For Mg (hcp), the share of Mg replaced by Al was sought at which the mean nearest-neighbour distance equals 2.98 Å to within 0.02 Å, using LAMMPS with MEAM. Calculations are available only at 0, 37.5, 50, 87.5 and 100 %.

An initial calculation at 50 % resulted in 2.92 Å. Being below the target, this value calls for a second run to show which way to go. At 100 %, 2.83 Å was obtained. From a straight line through the last two points, the target is expected at approximately 17 %, so the nearest available setting, 0 %, was used next, giving 3.19 Å.

The target lies between the results at 0 % and 50 %, so 37.5 %, between the two, was tried next. It gave 2.99 Å. This lies within the tolerance, and the search was completed. If exactly 2.98 Å is required, interpolation between the runs gives a setting of about 39.3 %.